The question is at which strain along [010] under uniaxial stress the mean nearest-neighbour distance of Zn3HgTe4 (Amm2) reaches 2.653 Å, within 0.001 Å. I answer it with Stillinger-Weber calculations in LAMMPS 22 Jul 2025. My calculations are restricted to the settings -3, -2, -1 and 0 %, so I cannot evaluate any value in between.

My first calculation is at 0 %, with a result of 2.658 Å. The result so far is too high. Since stretching a crystal usually moves its atoms apart, I move to -2 %, which gives 2.649 Å. Drawing a straight line through the last two runs puts the target at roughly -1.1 %. I take -1 %, the nearest available, and get 2.653 Å. The result lies within the tolerance. I end the search after three runs.

All runs described so far are summarized below in the order in which I carried them out.

| strain (%) | mean nearest-neighbour distance (Å) |
|---|---|
| 0 | 2.658 |
| -2 | 2.649 |
| -1 | 2.653 |